Finding the pressure that gives Li2S (antifluorite) a target minimum direct gap

This search looks for the pressure that brings the minimum direct gap of Li2S (antifluorite) to 6.41 eV within 0.03 eV, using VASP with G0W0@PBE. We started from structures that had been relaxed with PBEsol. The settings available for a run are 0, 1.5, 3 and 6 GPa, and nothing in between.

We start at 6 GPa and get 6.70 eV.

With the first run at the end of the range already too high, every remaining candidate lies on one side. The workflow picks 3 GPa and obtains 6.41 eV. Since the value is within the tolerance, the workflow stops at this point.